For NbTeF2 (P4/mmm), the biaxial strain in the (001) plane was sought at which the maximum zone-centre phonon frequency without LO shift equals 433.31 cm⁻¹ to within 8.00 cm⁻¹, using VASP with PBEsol. Of all conceivable settings, runs are possible only at 0, +1.2, +2.4 and +3.6 %.

The first run, at 0 %, gave 535.88 cm⁻¹. A value that was too high was obtained with the first run, which used an extreme setting. Settings on one side only are left to be tried. +2.4 % was run next and yielded 430.00 cm⁻¹. With this result inside the tolerance, the search was concluded after two runs. An exact value of 433.31 cm⁻¹ would be expected at approximately +2.32 %, by interpolation between the runs.